I was looking for one among 16 crystals of space group Pmm2 that contain palladium with a maximum zone-centre phonon frequency without LO shift of 208.4 cm⁻¹, to within 2.0 cm⁻¹. Each candidate was calculated in turn in MACE using MACE-MPA-0. For each candidate, the bulk modulus from earlier calculations is shown in the table.

| candidate | bulk modulus (GPa) |
|---|---|
| FeCo2Pd3 | 172 |
| MnFe2CoPd8 | 163 |
| Fe2Co3Ni2Pd | 182 |
| Fe3Ni4Pd4Pt | 188 |
| Ni3Pd3Sn2 | 147 |
| FeNiCuPd | 169 |
| PdPt5Si5Ge | 178 |
| Mn2FePd4Pt | 154 |
| Mn2Ni6Pd3Pt | 174 |
| CuPd2Sn | 122 |
| Fe3CoNi5Pd3 | 185 |
| MnFe2Ni6Pd3 | 178 |
| MnCoPdPt | 178 |
| NiCu4PdSn2 | 123 |
| Fe2Ni2PdPt3 | 215 |
| Ti2CuPd | 135 |

In earlier results for crystals of space group Pmm2 that contain palladium, the maximum zone-centre phonon frequency without LO shift was mostly higher when the bulk modulus was higher, which I used to pick the next candidate.

First I calculated FeNiCuPd. Its maximum zone-centre phonon frequency without LO shift was 238.9 cm⁻¹. Since the value was too high, I went for Ni3Pd3Sn2, with a lower bulk modulus of 147 GPa. It came out at 209.6 cm⁻¹. Since that was close enough to 208.4 cm⁻¹, this crystal was the one sought.